Matching a required formation energy among crystals that contain sulfur

One at a time, candidates from 13 crystals that contain sulfur are calculated with optB86b-vdW in VASP until one shows a formation energy of -1.2213 eV/atom, within 0.0400 eV/atom. The candidates and their known mean atomic masses are as follows.

```
candidate	mean atomic mass (u)
Bi4Te4SeS (P2/m)	146
Ga4Te2SeS (P3m1)	81
CdS (wurtzite)	72
ZnS (wurtzite)	49
NbWS4 (P-6m2)	67
Hg5Se3S2 (I-4m2)	130
BeS (wurtzite)	21
HgS (wurtzite)	116
InS (I4/mcm)	73
ReWTe2S2 (P3m1)	115
InTlS2 (I222)	96
Zn2AlAgSe2S2 (Fmm2)	61
Cd4TeSeS2 (P4mm)	90
```

Since earlier results for crystals that contain sulfur mostly pair a higher mean atomic mass with a higher formation energy, the candidates are chosen accordingly.

Bi4Te4SeS is taken first, with a result of -0.3222 eV/atom.

To bring the value down, a crystal with a lower mean atomic mass is needed. ZnS, with 49 u, gives -0.9058 eV/atom.

Too high a result calls for a lower mean atomic mass. The choice falls on BeS, whose mean atomic mass is 21 u, and it gives -1.2357 eV/atom.

The value matches -1.2213 eV/atom within the tolerance, so this is the crystal sought.